**Pressure as a control of the density in Ta2C (CdI2 type)**

Using PET-OMAD-S in UPET, we search for the pressure at which Ta2C (CdI2 type) has a density of 15.406 g/cm³, to within 0.030 g/cm³. Calculations are available only at 0, 3, 6 and 9 GPa.

We begin at 9 GPa, which gives 15.790 g/cm³. The value so far is too high. Since pressure raises the density, the next run used 6 GPa, which gave 15.613 g/cm³. A straight line through the last two runs reaches the target at about 2.5 GPa. The nearest available setting, 3 GPa, gives 15.427 g/cm³. This result lies within the tolerance, which ends the search after three runs.